# A search over pressure for a given effective electron mass in CaMgC2O6 (R-3)

To see at which pressure CaMgC2O6 (R-3) attains an effective electron mass of 1.964 mₑ, within 0.009 mₑ, we run a sequence of calculations with PBE in CP2K. We should keep in mind that runs can only be made at the following settings: 0, 3, 6 and 9 GPa.

We begin at 0 GPa and obtain 1.826 mₑ. The first run used a setting at one end of the available range, and its value came out too low. Only settings on one side remain, so the next run uses 6 GPa. It gives 1.959 mₑ. The result is close enough to the target of 1.964 mₑ, and no further runs are needed.